For TiTaSiGe (Pmm2), we search for the strain along [010] under uniaxial stress that brings the transverse strain to −0.7 %, within 0.1 %. Each run uses r2SCAN in VASP. The available runs use -2, -1, +1 and +2 %, and nothing lies in between.

At −1 %, the first calculation yields 0.3 %. At this point the value is too high. The next run uses +1 %, because a crystal that is stretched in one direction usually shrinks across it, and it gives −0.4 %. From a straight line through the last two points, the target lies at about +1.9 %. The nearest setting, +2 %, gives −0.7 %. That is close enough to the target of −0.7 %, and the search ends here.